## Setting biaxial strain in the (001) plane so that YSc4InN6 (Amm2) has the wanted volume per atom

Which biaxial strain in the (001) plane gives YSc4InN6 (Amm2) a volume per atom of 14.086 Å³, within 0.030 Å³? Each run is a PBEsol calculation in GPAW. The available settings are -2.4, -1.2, 0, +1.2 and +2.4 %, and no runs can be made at other values.

The first run, at −1.2 %, gives 13.803 Å³. The last result is too low, and stretching a crystal usually gives it more volume. The next run therefore uses 0 % and gives 13.943 Å³. From a linear estimate, the target lies at about +1.2 %. Running the nearest setting, +1.2 %: 14.075 Å³. That is near enough to 14.086 Å³, so the search ends after three runs.